One candidate at a time, PBE calculations in GPAW 26.7.0 give the formation energy of 13 crystals that contain calcium, with the aim of reaching -0.480 eV/atom within 0.100 eV/atom. The following table lists the volume per atom of each candidate, taken from earlier calculations.

```
candidate           volume per atom (Å³)
CaGa2 (P6_3/mmc)                    21.8
BaCaZr2O6 (Amm2)                    14.7
CaZnO2 (P3m1)                       15.1
Ca2Li2SbAs (Pmm2)                   24.0
SrCaO2 (P-6m2)                      15.8
CaZrBi2 (R-3m)                      30.2
CaLi2Si (Pm-3m)                     20.2
CaF2 (P4/mmm)                       14.2
CaNiPI (R3m)                        27.5
CaSn3 (Cu3Au type)                  27.1
CaPbSe2 (R-3m)                      28.4
CaPb3Se4 (Pm-3m)                    29.2
CaZrAs2 (R-3m)                      23.2
```

The search is guided by earlier results for crystals that contain calcium, in which those with a larger volume per atom mostly also have a higher formation energy. CaZnO2 is calculated first. Its formation energy is -2.028 eV/atom. This is too low, so a crystal with a larger volume per atom is next: CaZrAs2, whose volume per atom is 23.2 Å³. It gives -1.185 eV/atom. The last two results, joined by a straight line, point to a volume per atom of about 30.0 Å³. Running CaZrBi2 (30.2 Å³), the nearest remaining, gives -0.564 eV/atom. This matches the target of -0.480 eV/atom, so the search stops with this crystal.